### Which of the crystals of space group Pnma reaches the target maximum zone-centre phonon frequency without LO shift

The target is a maximum zone-centre phonon frequency without LO shift of 1041.3 cm⁻¹, within 30.0 cm⁻¹, among 11 crystals of space group Pnma. We evaluate the candidates singly with PBE in VASP. Each candidate comes with a known mean atomic mass, listed below.

| candidate | mean atomic mass (u) |
|---|---|
| IrSi | 110.2 |
| LaSeBr | 99.3 |
| LiMgP | 20.7 |
| BaI2 | 130.4 |
| YAlO3 | 32.8 |
| ScAlO3 | 24.0 |
| BiSeCl | 107.8 |
| MgAgP | 54.4 |
| HfO2 | 70.2 |
| ZrO2 | 41.1 |
| Li3NO4 | 12.4 |

Earlier work on crystals of space group Pnma shows the maximum zone-centre phonon frequency without LO shift mostly falling as the mean atomic mass rises, so candidates with a higher mean atomic mass are expected to have a lower maximum zone-centre phonon frequency without LO shift.

The search starts with ZrO2 and yields 924.1 cm⁻¹. The value falls short, so we move to ScAlO3, with a lower mean atomic mass of 24.0 u. It returns 690.8 cm⁻¹. The result for ScAlO3 moves away from the target, against the rule of thumb, so the mean atomic mass is not all that counts. The search goes on. Since the value lies below the target, we choose a lower mean atomic mass and calculate Li3NO4 (12.4 u), which gives 1024.7 cm⁻¹. It is the crystal the search is after, so no further candidate is checked.